The question here is which of 8 films with (10-10) faces that contain sulfur has a surface energy of 1.03 J/m², to within 0.01 J/m². I calculated the surface energy of the candidates one after another with Stillinger-Weber, using LAMMPS.

The following table gives the previously calculated mean nearest-neighbour distance for each candidate.

\begin{tabular}{lrrr}
\hline
candidate & crystal structure & film & mean nearest-neighbour distance (Å) \\
\hline
ZnS(10-10) & P6\_3mc & 16.7 Å & 2.340 \\
Cd6TeSe2S3(10-10) & P31m & 6.5 Å & 2.563 \\
Zn3Cd3TeSe3S2(10-10) & P31m & 6.3 Å & 2.462 \\
HgS(10-10) & wurtzite & 14.4 Å & 2.536 \\
Zn2SeS(10-10) & P6\_3mc & 10.3 Å & 2.381 \\
CdS(10-10) & wurtzite & 18.2 Å & 2.526 \\
Zn3Se2S(10-10) & P6\_3mc & 10.3 Å & 2.403 \\
Zn2CdHg3Se3S3(10-10) & P31m & 6.2 Å & 2.455 \\
\hline
\end{tabular}

Earlier results for films with (10-10) faces that contain sulfur show that those with a larger mean nearest-neighbour distance mostly have a lower surface energy. I used this trend to guide the choice of candidates. I began with Zn3Se2S(10-10) and found a surface energy of 0.87 J/m². The result lies below the target, which calls for a smaller mean nearest-neighbour distance. I took ZnS(10-10), at 2.340 Å, and its calculation gave 1.03 J/m². With this result inside the tolerance, I identified this crystal as the one sought.